The task was to find, among 11 crystals of four elements, one whose minimum direct gap was 2.6 eV within 0.2 eV. Candidates were calculated one at a time with TASK in GPAW. The geometries used here came from an earlier relaxation with LDA. The known mean atomic mass of all candidates is given below.

| candidate | mean atomic mass (u) |
|---|---|
| ZrHf2TiSe8 (P-42m) | 93.99 |
| Cd6Te3SeS2 (Cm) | 100.03 |
| Sr2HfTiO6 (I4/m) | 49.76 |
| TiSnPb2O6 (P4mm) | 67.70 |
| Mg2SiSnN4 (I-4) | 31.43 |
| AlIn2SbAs2 (Imm2) | 88.04 |
| Sr3ZrHf2O9 (P4/mmm) | 57.00 |
| Ca2TaAlO6 (I4/m) | 38.41 |
| ZrHf2TiO8 (P-42m) | 52.01 |
| MgZnGe2O6 (R3) | 33.09 |
| Sr2HfSnO6 (P4/mmm) | 56.84 |

The choice was guided by earlier results for crystals of four elements: a higher mean atomic mass mostly went with a smaller minimum direct gap.

The minimum direct gap of Ca2TaAlO6, the first candidate, was 5.2 eV.

Since the result was too high, we chose TiSnPb2O6, with a higher mean atomic mass of 67.70 u. It gave 3.6 eV.

A linear estimate from the last two results gave a mean atomic mass of about 86.01 u. The closest remaining candidate was AlIn2SbAs2 (88.04 u), which gave 1.2 eV.

The results from three runs and the search rule narrowed the mean atomic mass of the wanted crystal to between 67.70 u and 88.04 u. No untried candidate fell inside those bounds, so the search ended without a find. The closest value obtained was 3.6 eV, for TiSnPb2O6.